A search among films that contain chlorine for a crystal with a given electron affinity

The task is to find, among 10 films that contain chlorine, a crystal with an electron affinity of 5.4 eV to within 0.1 eV. Each candidate is calculated in turn with PBEsol in VASP 6.6.1.

Earlier calculations provide the band gap for every candidate, as summarised below.

```
candidate        crystal structure                   film  band gap (eV)
Zn2NCl(100)                 Pna2_1                  9.1 Å          1.838
Mg3H2Cl2F2(100)                  –  7 Å, F at the surface          4.614
Cs2SnBrCl5(100)               I4mm                 11.1 Å          2.403
K5Br2Cl3(11-20)               R-3m                  6.8 Å          3.934
LaCl3(0001)                 P6_3/m                  8.6 Å          3.940
BaSrCl4(101)                P4/mmm                 16.3 Å          5.097
Li5BrCl4(010)                 Immm                 10.3 Å          4.939
Rb2PdCl6(111)                Fm-3m                 22.7 Å          1.245
CdCl2(001)                    Pnnm                  5.8 Å          2.534
Sr2CN2Cl2(010)                C2/m                  4.2 Å          3.317
```

Earlier results for films that contain chlorine show that those with a larger band gap mostly have a smaller electron affinity, and this guided the choice of candidates.

Starting with K5Br2Cl3(11-20), the calculated electron affinity is 1.6 eV. This is too low, so a crystal with a smaller band gap comes next: Rb2PdCl6(111), whose band gap is 1.245 eV. It gives 5.4 eV. Its value matches the target of 5.4 eV within the tolerance, so this crystal is the one the search was looking for.